Biaxial strain in the (0001) plane needed to reach a target volume per atom in TaMoSiC (R3m)

We look for the biaxial strain in the (0001) plane at which the volume per atom of TaMoSiC (R3m) equals 13.44 Å³, allowing a tolerance of 0.01 Å³. The answer comes from calculations with r2SCAN in GPAW. For this question, results exist at -0.8, 0, +0.8 and +1.6 % only.

Run one is made at 0 %. It gives 13.53 Å³.

Because stretching a crystal usually gives it more volume, a result that is too high tells us which side to search on. The next run uses -0.8 % and gives 13.44 Å³.

The value is within the tolerance, which completes the search after two runs.